# Tuning the band gap of ZnO (P4_2/mnm) by varying the thickness of a film with (110) faces

The task is to find the thickness of a film with (110) faces at which ZnO (P4_2/mnm) has a band gap of 1.544 eV, within 0.030 eV. The calculations are carried out with r2SCAN in VASP. Calculations are possible at 5.9, 9.8, 13.7 and 17.6 Å, but not at any setting in between.

Starting at 5.9 Å, we obtain 1.930 eV. At the extreme setting the value is too high. With no setting further out to try, the search has to continue on the opposite side, and 13.7 Å is the next candidate. Its result is 1.417 eV. Since the target falls between the values obtained at 5.9 Å and 13.7 Å, we try 9.8 Å, which lies between them, and obtain 1.530 eV. This result is close enough to the target, so no further runs are needed.